### Locating a wanted formation energy among crystals that contain tantalum

One candidate at a time, calculations with PET-OMat-S in UPET determine the formation energy until one of 10 crystals that contain tantalum gives -0.3128 eV/atom within 0.0200 eV/atom. The table below lists the mean nearest-neighbour distance for each candidate, taken from earlier calculations.

```
candidate           mean nearest-neighbour distance (Å)
TaNbAl6 (C2/m)                                   2.7283
Ti2TaNbW4 (P2/m)                                 2.7543
TaAl2Pt (I4/mmm)                                 2.8213
TiTa2 (P-3m1)                                    2.8235
Ta2V3Si (P6_3/mmc)                               2.5943
Ta2W3 (Fmmm)                                     2.7623
TaSiGe (I4mm)                                    2.7326
Ti2TaNbB8 (Pmmm)                                 1.9855
Ta2Nb3P5 (C2/m)                                  2.4969
Ta3ZnGa (Cmmm)                                   2.5678
```

Among crystals that contain tantalum, a larger mean nearest-neighbour distance mostly goes with a higher formation energy, according to earlier results. The search uses this to choose candidates.

The first result, for Ta2Nb3P5, is -0.5474 eV/atom. Since the value lies below the target, the search picks TaNbAl6, whose mean nearest-neighbour distance of 2.7283 Å is larger. It gives -0.3702 eV/atom. The last two results, joined by a straight line, point to a mean nearest-neighbour distance of about 2.8033 Å. TaAl2Pt (2.8213 Å) lies nearest and gives -0.3109 eV/atom. With this match, the search concludes after three runs.